Search over the biaxial strain in the (110) plane for ScAlN2 (P4/mmm), target volume per atom 9.677 Å³, tolerance 0.020 Å³. Method LDA, program CP2K 2026.2. Available settings for the runs: -1.6, -0.8, 0, +0.8 and +1.6 %. No other values can be run.

Initial setting −0.8 %. Result: 9.570 Å³. So far the value is too low. The next run uses +0.8 %, chosen because stretching a crystal usually gives it more volume. It gives 9.786 Å³. From a linear estimate through the last two points, the target lies at about −0.01 %. The nearest setting available is 0 %, which gives 9.678 Å³. That meets the target 9.677 Å³ within tolerance. Search stopped after three runs.